Finding the number of layers that gives WSeS (P-3m1) a chosen band gap

The task: find the number of layers at which WSeS (P-3m1) has a band gap of 1.868 eV, give or take 0.040 eV. Calculations with r2SCAN+D3(BJ), run in VASP, will answer it. In this tutorial, the only settings we can run are 1, 2, 3 and 4 layers.

To begin, a run at 2 layers yields 1.301 eV. The value is too low. To learn which way to move, we need a second point, so we run at 3 layers and get 1.151 eV. That moved away from the target. We therefore switch to the other side and try 1 layer, which gives 1.844 eV. Since this lies within the tolerance, no further runs are needed.